The volume per atom of BaMoS3 (P6_3/mmc) is to be brought to 22.42 Å³, within 0.04 Å³, by choice of the biaxial strain in the (11-20) plane. Runs at several settings are calculated with PBEsol in GPAW. No settings other than -1.6, -0.8, 0, +0.8 and +1.6 % are accessible for the runs.

First, 0 % is tried. This gives 21.97 Å³. It is known that stretching a crystal usually gives it more volume. With the current value too low, the search was therefore moved to +1.6 %, which gave 22.45 Å³.

The result lies close enough to the target, and no further runs are needed. In total, two runs were made. Interpolation between the runs places exactly 22.42 Å³ at about +1.500 %.